## Biaxial strain in the (0001) plane as a handle on the volume per atom of Ge2C3 (R3m)

We look for the biaxial strain in the (0001) plane at which Ge2C3 (R3m) has a volume per atom of 10.96 Å³, within 0.03 Å³, using r2SCAN+rVV10 in VASP 6.6.1. Only the settings -2.25, -1.5, -0.75 and 0 % are available for runs.

At 0 %, the first result is 11.15 Å³. So far the result is too high, and stretching a crystal usually gives it more volume. That points to -1.5 % as the next setting. It gives 10.80 Å³. A straight line through the two latest results hits the target at about -0.81 %. The closest setting is -0.75 %, with a result of 10.98 Å³. That is close enough to the target of 10.96 Å³, and the search stops.